Which of 12 crystals of 6 elements has an effective electron mass of 0.35 mₑ, within 0.01 mₑ? We calculate the effective electron mass for one candidate at a time, with PBE in VASP 6.6.1. Past calculations have worked out the band gap for each of these crystals. The table below collects them.

| candidate | band gap (eV) |
|---|---|
| LiCuAgTeS3I (P1) | 1.05 |
| BaNa2MgPNO8 (P3) | 4.42 |
| BaSrCaMgGe2O8 (P3m1) | 3.62 |
| ZrZn4SiGeSnN8 (P1) | 1.64 |
| Ba3Mg2ZnB3O9F3 (R3) | 3.95 |
| KLi2Ta2Nb2AgO12 (R3) | 2.42 |
| Bi6Sb2AsPCl2O8 (P1) | 1.00 |
| BaSrCaMgSi2O8 (P3m1) | 4.74 |
| Ba3MgZn2B3O9F3 (R3) | 3.76 |
| AlGaInB3P3N3 (P3) | 0.50 |
| BaSrCaMgSn2O8 (P3m1) | 2.05 |
| Ba3Zn3AsPTeO14 (P3) | 2.59 |

Among crystals of 6 elements, a larger band gap mostly goes with a larger effective electron mass, according to earlier results. The search uses this to pick the next candidate. The search begins with Ba3Zn3AsPTeO14. The calculation gives 0.46 mₑ. The result is above the target. We turn to a crystal with a smaller band gap: BaSrCaMgSn2O8, at 2.05 eV. Its result is 0.36 mₑ. This is the crystal the search was looking for.